## Finding the strain along [100] under uniaxial stress that gives NbAs (I4_1md) a target volume per atom

Here the goal is a volume per atom of 17.19 Å³ for NbAs (I4_1md), to within 0.01 Å³, by adjusting the strain along [100] under uniaxial stress. I did the calculations with PET-OMat-S+D3(BJ) in UPET. My runs are limited to -1.5, 0, +1.5 and +3 %, with nothing in between.

First I tried 0 %. That gives 17.25 Å³. The current value is too high. I went to −1.5 % because stretching a crystal usually gives it more volume, and that run returned 17.19 Å³. This is close enough to 17.19 Å³, so no further runs were needed.